# Selecting from crystals that contain bismuth by bulk modulus

We seek a crystal among 11 crystals that contain bismuth with a bulk modulus of 79.80 GPa, within 4.00 GPa. The bulk modulus is computed for one candidate at a time. The calculations use SevenNet-0 in SevenNet 0.13.0.

The mean nearest-neighbour distance of every candidate is known from earlier calculations. It is shown below.

```json
[
  {"candidate": "Li4TaNb2BiO12", "structure": "R3", "mean nearest-neighbour distance (Å)": 1.97},
  {"candidate": "LiBiTe2", "structure": "R-3m", "mean nearest-neighbour distance (Å)": 3.07},
  {"candidate": "Sc2TiBiO6", "structure": "R3", "mean nearest-neighbour distance (Å)": 2.07},
  {"candidate": "Ti3Nb3Bi2", "structure": "R32", "mean nearest-neighbour distance (Å)": 2.75},
  {"candidate": "ScFeBi2O6", "structure": "R3", "mean nearest-neighbour distance (Å)": 2.09},
  {"candidate": "GaIn4Bi3As2", "structure": "I-4m2", "mean nearest-neighbour distance (Å)": 2.78},
  {"candidate": "Lu2YBi3O9", "structure": "P31m", "mean nearest-neighbour distance (Å)": 2.30},
  {"candidate": "Sc2BiSbTe4Se2", "structure": "Pm", "mean nearest-neighbour distance (Å)": 2.83},
  {"candidate": "MnBiS2Cl", "structure": "C2/m", "mean nearest-neighbour distance (Å)": 2.59},
  {"candidate": "Be6BiAsP2", "structure": "Fmm2", "mean nearest-neighbour distance (Å)": 2.22},
  {"candidate": "GaFe6Bi", "structure": "P-6m2", "mean nearest-neighbour distance (Å)": 2.51}
]
```

Among crystals that contain bismuth, a larger mean nearest-neighbour distance mostly goes with a lower bulk modulus. Earlier results show this. We use it to pick the next candidate. The first candidate is Li4TaNb2BiO12. Its bulk modulus comes out as 95.02 GPa. The result lies above the target. So we move to a larger mean nearest-neighbour distance. ScFeBi2O6, with 2.09 Å, gives 79.20 GPa. This matches the target of 79.80 GPa. The crystal sought is found after two runs.